For KScSn2O6 (Amm2), the lattice parameter b should be 5.59 Å, within 0.01 Å. Which pressure gives this? r2SCAN calculations in VASP are used to find out. The available settings are 0, 4, 8 and 16 GPa, and no others.

We begin at 0 GPa and get 5.64 Å. At this point the value is too high. The next setting follows from a known fact: pressure usually shortens the lattice parameters. So we take 4 GPa. This gives 5.59 Å. The result is close enough to 5.59 Å. The search ends after two runs.